At which biaxial strain in the (0001) plane does the density of FeBr3 (R-3) reach 4.428 g/cm³, within 0.020 g/cm³? Calculations with rVV10 in the unnamed plane-wave code answer this. No settings other than -2.4, -1.2, 0, +1.2 and +2.4 % are available for runs.

Starting at 0 % gives 4.535 g/cm³.

The value so far is too high. Since stretching a crystal usually lowers its density, the next run uses +1.2 %, which gives 4.455 g/cm³.

The step moved toward the target but fell short. At +2.4 % the result is 4.379 g/cm³.

The search ends without a match. The results for +1.2 % and +2.4 %, which are neighbours, bracket 4.428 g/cm³, yet both fall outside the tolerance. The closest is +1.2 % at 4.455 g/cm³, and linear interpolation puts the target near +1.6 %.